I search 12 films that contain fluorine for an electron affinity of 5.342 eV ± 0.200 eV, calculating one candidate after another with PBEsol in VASP. The table below lists the band gap of every candidate, taken from earlier calculations.

```
candidate              crystal structure                    film  band gap (eV)
MnZnCl2F2(100)                      Cmmm                  10.2 Å          0.766
LuOF(0001)                          R-3m                   6.2 Å          4.396
Na2HF(110)                        P4/mmm                   7.0 Å          3.759
K3Ca3Se2C3O7F3(11-20)                  –  8 Å, Se at the surface          2.873
LaSeF(11-20)                    P6_3/mmc                   4.2 Å          1.853
LiAuF6(10-10)                        R-3                   4.3 Å          0.369
NaMoO3F(010)                      P2_1/m                   3.7 Å          3.829
CsScF4(100)                        I-4m2                   4.1 Å          6.106
Li2ZrF6(10-10)                     P-31m                   4.3 Å          6.837
LiAgF4(001)                       P2_1/c                   4.0 Å          1.646
KNaF2(11-20)                        R-3m                   3.5 Å          5.039
Cd3Br4F2(100)                     I4/mmm                  15.8 Å          1.766
```

Guide for the choice: in earlier results for films that contain fluorine, crystals with a larger band gap have mostly had a smaller electron affinity.

I start with Na2HF(110), which gives 0.695 eV.

The result is below the target. Next is LiAuF6(10-10), whose band gap is smaller at 0.369 eV. It gives 7.520 eV.

Fitting a straight line to the last two results gives a band gap of about 1.451 eV. The nearest candidate left is LiAgF4(001), at 1.646 eV, which gives 6.587 eV.

From a straight line through the two latest results, the target lies near a band gap of 3.350 eV. K3Ca3Se2C3O7F3(11-20), with 2.873 eV, is closest and gives 2.210 eV.

A straight line through the last two results puts the target at a band gap of about 1.995 eV. Of those left, LaSeF(11-20) comes nearest (1.853 eV), and it gives 4.042 eV.

Below the target, so the next candidate should have a smaller band gap. Cd3Br4F2(100), at 1.766 eV, gives 5.295 eV.

That puts it within the tolerance of the target, so this is the crystal sought, found after six runs.